# A crystal with a chosen elastic constant C44 among crystals of space group I-4m2 that contain sulfur

We search 12 crystals of space group I-4m2 that contain sulfur for one with an elastic constant C44 of 18.47 GPa within 1.00 GPa, calculating the elastic constant C44 with PBEsol in the unnamed plane-wave code for one candidate at a time.

For each candidate, the mean nearest-neighbour distance is known from earlier calculations and appears in the table below.

| candidate | mean nearest-neighbour distance (Å) |
|---|---|
| Zn3Be2SeS4 | 2.23 |
| LiIn2BiS2 | 2.54 |
| Hg5Se2S3 | 2.58 |
| Mg2Cd3S5 | 2.48 |
| MgHg4S5 | 2.52 |
| ZrHfSi2S8 | 2.21 |
| Zn5Se2S3 | 2.36 |
| Cd5TeSe2S2 | 2.60 |
| ZnHg4S5 | 2.48 |
| Cd5Se2S3 | 2.56 |
| In2CuAsS2 | 2.43 |
| MgZn4S5 | 2.34 |

Earlier results for crystals of space group I-4m2 that contain sulfur show that those with a larger mean nearest-neighbour distance mostly have a lower elastic constant C44, and this trend guides the choice among the candidates.

1. Starting with ZrHfSi2S8, we find an elastic constant C44 of 47.90 GPa.
2. The value exceeds the target, and we choose LiIn2BiS2, whose mean nearest-neighbour distance is larger at 2.54 Å. It gives 17.92 GPa.

This crystal is the one sought, and the search ends.